The density of crystals of three elements and the search for a wanted value

The question here is which of 11 crystals of three elements has a density of 4.047 g/cm³, within 0.200 g/cm³. The density is calculated with PBE in the unnamed code, for one candidate at a time. The mean atomic mass is already known for every candidate and is listed in the table below.

| candidate | structure | mean atomic mass (u) |
|---|---|---|
| TiGe2As2 | P6/mmm | 68.59 |
| NbAl6W | Fm-3m | 54.83 |
| RbAgS2 | P6/mmm | 64.36 |
| Sr2Hf2W | P3m1 | 143.21 |
| ZnBe2Se3 | P3m1 | 53.39 |
| Zn5CdO6 | P-4m2 | 44.61 |
| Hg2Ru2O7 | Fd-3m | 65.03 |
| Be2CdS2 | P6/mmm | 38.91 |
| Rb5AlO4 | P-43m | 51.83 |
| Zr3GeTe4 | P-6m2 | 107.09 |
| Al3BP4 | Pmn2_1 | 26.96 |

For crystals of three elements, earlier results suggest a simple guide: a higher mean atomic mass usually comes with a higher density. The choice of candidates follows this rule.

The first candidate is NbAl6W, whose density comes out as 2.821 g/cm³. Since the result falls short of the target, we turn to a higher mean atomic mass and take TiGe2As2, with 68.59 u, which gives 4.040 g/cm³. This is the crystal that was sought, and the search ends here.